The question here is at which biaxial strain in the (0001) plane the band gap of HfTiMn2O6 (R3) reaches 0.585 eV, within 0.010 eV. We answer it with LDA calculations in VASP 6.6.1. The available settings for this search are -1, -0.5, 0, +0.5 and +1 %, so the answer has to be taken from these alone.

The initial setting is 0 %, and it gives 0.633 eV. This is too high, and a single run does not show which way to go. A second run at -1 % gives 0.522 eV. Based on a linear estimate through the last two runs, the target should lie at about -0.43 %. At -0.5 %, the nearest available setting, the result is 0.579 eV. This is within the tolerance of the target, so the search ends here.

The complete set of runs, in order of execution, is given in the table that follows.

```
strain (%),band gap (eV)
0,0.633
-1,0.522
-0.5,0.579
```